### The shear modulus of crystals that contain tantalum and a search for a set value

Goal: a shear modulus of 112.94 GPa, within 5.00 GPa, among 10 crystals that contain tantalum. Candidates are calculated singly with PET-MAD-S 1.6 in UPET 0.3.1. Earlier calculations give the volume per atom of each candidate:

| candidate | structure | volume per atom (Å³) |
|---|---|---|
| TaNb3Sb2As2 | Cm | 19.4 |
| KTaSe3 | cubic perovskite | 26.2 |
| TaVSi2 | R-3m | 15.5 |
| TaNb2CN2 | C2 | 11.1 |
| Ti2Ta3C5 | I4/mmm | 10.8 |
| TaNbPd2 | Pccm | 16.5 |
| TaWMo2 | P2/m | 16.3 |
| TiTa2NbAl12 | Pmmm | 15.6 |
| TiTa3C3 | R3m | 12.0 |
| TaVRe2 | P2/m | 15.1 |

The choice of candidate rests on a trend from earlier results for crystals that contain tantalum. Those with a larger volume per atom mostly show a lower shear modulus.

1. The calculation for TaVSi2, the first candidate, gives 70.94 GPa.
2. Too low, so we move to a smaller volume per atom. For TiTa3C3, with 12.0 Å³, the result is 136.23 GPa.
3. Too high, so we move to a larger volume per atom. For TaVRe2, with 15.1 Å³, the result is 72.85 GPa.

Outcome of the search: no crystal found. The guiding rule, applied to the data collected, narrows the volume per atom of the wanted crystal to the range from 12.0 Å³ to 15.1 Å³. No candidate left untried has a volume per atom inside it. Closest so far: TiTa3C3, at 136.23 GPa.